For BaF2 (fluorite) I look for the thickness of a film with (111) faces that brings the band gap to 7.97 eV within 0.01 eV. The runs are HSE06@PBE calculations done in GPAW. Before these calculations I relaxed the crystal structures with a different method, PBE. The available settings are limited to 7.2, 10.8, 14.4 and 18 Å. No other settings can be run.

The run at 14.4 Å comes first and gives 8.07 eV. This lies too high, but from one point I cannot tell which way the setting should move. A second run at 7.2 Å gives 7.97 eV. With this value inside the tolerance, the search is complete after two runs.